## Tuning the band gap of BaO2 (I4/mmm) by thickness of a film with (001) faces

This search looks for the thickness of a film with (001) faces at which the band gap of BaO2 (I4/mmm) hits 2.833 eV to within 0.020 eV, using r2SCAN as implemented in the unnamed plane-wave code. Runs are possible only at 3.4, 6.9, 10.3 and 13.7 Å.

Starting point: 3.4 Å, which gives 3.168 eV.

With the first run at an end of the range and its value too high, there is just one side left to search. Next in line is 10.3 Å, giving 2.838 eV.

This is close enough to the target of 2.833 eV, and the search stops after two runs.